This brief seeks the thickness of a film with (100) faces that brings the surface energy of TaAsP (C2/m) to 1.67 J/m² within 0.01 J/m², using r2SCAN in GPAW. The available settings are limited to 4, 8, 12 and 16.1 Å.

The search starts at 4 Å, which gives 1.14 J/m². Too low at the first, end-of-range setting. That leaves settings on one side only. The next, 8 Å, gives 1.46 J/m². The last step went the right way but not far enough, so the next run is at 12 Å. It gives 1.67 J/m². The result is close enough to the target, and no further runs are needed.